Which of the crystals with the spinel structure that contain oxygen has the maximum atomic spin moment we want

Take 10 crystals with the spinel structure that contain oxygen. We're looking for a maximum atomic spin moment of 2.4 μB, to within 0.1 μB. We compute one candidate at a time, with PBE in Quantum ESPRESSO 7.5.

Here is what earlier calculations give for the volume per atom of each candidate.

| candidate | volume per atom (Å³) |
|---|---|
| MnIn2O4 | 13.5 |
| Fe2CoO4 | 9.5 |
| AlNi2O4 | 9.7 |
| MnAl2O4 | 10.1 |
| MgCr2O4 | 10.7 |
| Ni2CuO4 | 9.8 |
| Cr2CuO4 | 10.5 |
| Fe2SiO4 | 10.1 |
| MnGa2O4 | 11.1 |
| Co2SiO4 | 9.7 |

In crystals with the spinel structure that contain oxygen, earlier results link the two. A larger volume per atom mostly means a larger maximum atomic spin moment. We let that steer the choice. Start with Ni2CuO4. It comes out at 0.4 μB. Too low. So next we want a larger volume per atom. That's MgCr2O4, at 10.7 Å³. It gives 2.5 μB. That is close enough to 2.4 μB. We are done after two runs.